### A survey of crystals that contain silicon in search of a wanted band gap

The task is to pick, from 16 crystals that contain silicon, a crystal with a band gap of 3.082 eV within 0.300 eV. We calculate the band gap with HSE06+D3(BJ) in VASP, one candidate at a time. These calculations start from structures previously relaxed with PBEsol. The mean atomic mass of each candidate is already known and is listed below.

```
candidate	structure	mean atomic mass (u)
SiC	P6_3mc	20.0
SiO2	P3_121	20.0
SiGeO4	P1	27.5
Si2As3PO14	P1	26.8
SiO2	P6_3/mmc	20.0
SiGeN2O	P2_1	28.9
Si2GeSnO8	Pmmm	31.3
SiO2	P1	20.0
Si2Se3S	C2	54.2
SiGeO4	P2_1/c	27.5
Cd4SiS6	Cc	60.9
SiO2	rutile	20.0
Mg2Si	antifluorite	25.6
SiO2	C222_1	20.0
Li2La2Si2Pb	Cmc2_1	79.3
SiGeO4	P6_3mc	27.5
```

Earlier results help here. Among crystals that contain silicon, those whose mean atomic mass is higher mostly have a band gap that is smaller, and this guides the choice. A first calculation for SiO2 (P1) yields a band gap of 7.547 eV. Since the result is too high, we move to Si2Se3S, whose mean atomic mass of 54.2 u is higher. Its result is 3.322 eV. That settles the search: this crystal is the one that was looked for.